The minimum direct gap of SiO2 (rutile) depends on the biaxial strain in the (001) plane, and PBEsol runs in VASP are used to find where it reaches 4.980 eV, within 0.020 eV. Calculations can be performed at 0, +0.75, +1.5 and +2.25 % only.

At 0 %, the first run yields 5.318 eV.

With the first run at an end of the range and its value too high, only one direction is left to explore. The workflow continues with +0.75 %: 5.195 eV.

The last two runs define a straight line that meets the target at about +2.06 %. The nearest possible setting, +2.25 %, yields 4.970 eV.

The result matches the target 4.980 eV within the tolerance, so no further runs are needed.